**Finding the biaxial strain in the (001) plane that gives LaH2 (fluorite) the wanted mean nearest-neighbour distance**

This search concerns LaH2 (fluorite). We want the biaxial strain in the (001) plane at which its mean nearest-neighbour distance is 2.4592 Å, within 0.0010 Å. All runs use PBE in SIESTA 5.4.2. The available settings are 0, +1, +2 and +3 %. No other values can be used.

First we calculate at 0 %. This gives 2.4521 Å.

So far the result is too low. We use a known fact here: stretching a crystal usually moves its atoms apart. This points to +2 %, which gives 2.4675 Å.

A linear estimate from the last two runs gives about +0.9 %. The nearest setting available is +1 %. There we get 2.4597 Å.

This is within the tolerance, so the search ends.